Tuning the uniaxial stress of GaNi2Bi (Pmc2_1) by strain along [001] under uniaxial stress

For GaNi2Bi (Pmc2_1), we seek the strain along [001] under uniaxial stress at which the uniaxial stress equals 0.5 GPa within 0.1 GPa, using PET-MAD-S 1.6 calculations in UPET. For reference, the available settings are -2.4, -1.2, +1.2 and +2.4 %, and no others.

Starting at -1.2 %, the calculation gives -0.7 GPa.

The current value is too low. From physics, more stretching needs more tensile stress, so the search steps to +2.4 %. This gives 1.0 GPa.

A straight line through the last two runs reaches the target at about +1.3 %. The nearest available setting is +1.2 %, which gives 0.5 GPa.

The result meets the target within the tolerance, which ends the search after three runs.

The table below lists every run described above, in the order in which they were made.

\begin{tabular}{lr}
\hline
strain (\%) & uniaxial stress (GPa) \\
\hline
-1.2 & -0.7 \\
2.4 & 1.0 \\
1.2 & 0.5 \\
\hline
\end{tabular}